Among 11 crystals of space group R3m that contain carbon, one with a shear modulus of 171 GPa within 3 GPa is sought. Candidates are calculated one after another using SevenNet-l3i5 in SevenNet. Earlier calculations give the formation energy of each candidate, as listed in the following table.

```
candidate,formation energy (eV/atom)
Li2Sn2C3,0.78
TaWC,-0.24
TiVSiC,-0.73
Si4SnC5,0.04
Hf2TiNb2C5,-0.81
In2CO,-0.18
TiTaSiC,-0.74
Al2TeC,-0.06
ZrSi7C8,-0.16
ZrNbSiC,-0.71
TiNbSiC,-0.73
```

Earlier calculations on crystals of space group R3m that contain carbon indicate that formation energy and shear modulus mostly move in opposite directions: a higher formation energy usually accompanies a lower shear modulus. The candidates are chosen accordingly. The initial calculation, for Al2TeC, yields 27 GPa. Since the result is too low, Hf2TiNb2C5 is chosen next for its lower formation energy (-0.81 eV/atom). Its calculation yields 169 GPa. This crystal thus meets the target of 171 GPa within the tolerance and ends the search after two runs.